**Shear strain between [1-100] and [11-20] required for a given minimum optical phonon frequency of Al (hcp)**

For Al (hcp), the shear strain between [1-100] and [11-20] is varied until the minimum optical phonon frequency equals 125.1 cm⁻¹ within 0.5 cm⁻¹. Each run uses EAM in LAMMPS 22 Jul 2025. For this search, runs are limited to 0, +1.5, +3 and +4.5 %.

Starting point: 0 %, with a result of 131.9 cm⁻¹. Because the starting setting lies at the edge of the range and its result is too high, the remaining settings all lie on one side. Of these, +1.5 % is run next and yields 129.1 cm⁻¹. By a linear estimate through the last two points, the target lies at about +3.6 %. The next run uses +3 % and yields 126.5 cm⁻¹. The last two runs define a straight line that meets the target at about +3.8 %. At +4.5 %, the nearest setting available, the result is 123.9 cm⁻¹. Neither +3 % nor +4.5 % reaches the tolerance, although the target of 125.1 cm⁻¹ lies between their results and the two settings are neighbours. The search therefore ends without a match. Closest: +4.5 %, with 123.9 cm⁻¹. By linear interpolation, the target would be reached at about +3.8 %.